Crystals of space group R-3 that contain oxygen: screening by volume per atom

The aim is to find which of 8 crystals of space group R-3 that contain oxygen has a volume per atom of 10.7 Å³, within 0.1 Å³. The volume per atom is calculated for one candidate at a time with PBE+U in VASP 6.6.1.

Known values of the mean atomic mass for all candidates are given in the table.

```
candidate,mean atomic mass (u)
KCr7O12,30
KV4Co3O12,31
V3CuO7,30
VAlO3,25
V6ReO12,36
MnCuO3,33
Mn6WO12,37
KCrSbO4,40
```

In selecting candidates, use was made of the observation that crystals of space group R-3 that contain oxygen with a higher mean atomic mass mostly have a larger volume per atom, according to earlier results.

Mn6WO12 is calculated first and gives 10.9 Å³.

To lower the result, a candidate with a lower mean atomic mass is selected: MnCuO3 (33 u), giving 10.1 Å³.

A straight line through the last two results puts the target at a mean atomic mass of about 36 u. Of the remaining candidates, V6ReO12 comes nearest, with 36 u, and gives 10.7 Å³.

Its value lies within the tolerance, and it is thus the crystal sought.